Searching films with (11-20) faces for a given electron affinity

This entry searches 10 films with (11-20) faces for one with an electron affinity of 3.65 eV, within 0.06 eV. Each candidate is calculated in turn with PBE in VASP.

Here are the candidates together with their band gap, as found in earlier calculations.

| candidate | crystal structure | film | band gap (eV) |
|---|---|---|---|
| NaLiAl2S4(11-20) | P3m1 | 3.8 Å | 3.1 |
| Ga3InSb4(11-20) | R3m | 11.2 Å | 0.4 |
| Cd2AsCl(11-20) | P3m1 | 6.8 Å | 1.0 |
| SnPbSe2(11-20) | R-3m | 8.7 Å | 0.9 |
| Cd2Si2As3P(11-20) | – | 8 Å, P at the surface | 0.4 |
| CsRbH2(11-20) | R-3m | 8.8 Å | 2.2 |
| HgCdTe2(11-20) | R3m | 9.4 Å | 0.9 |
| Ga5Sb3As2(11-20) | R3m | 6.4 Å | 0.2 |
| InP(11-20) | wurtzite | 4.2 Å | 2.0 |
| CaAl2GaAs(11-20) | P3m1 | 4.2 Å | 0.6 |

In earlier results for films with (11-20) faces, the ones with a larger band gap mostly had a smaller electron affinity. This serves as a guide for the search.

First up is Ga3InSb4(11-20), with a result of 4.07 eV. To bring the value down, a crystal with a larger band gap is needed. SnPbSe2(11-20), with a band gap of 0.9 eV, gives 3.66 eV. So this is the crystal in question, and the search stops after two runs.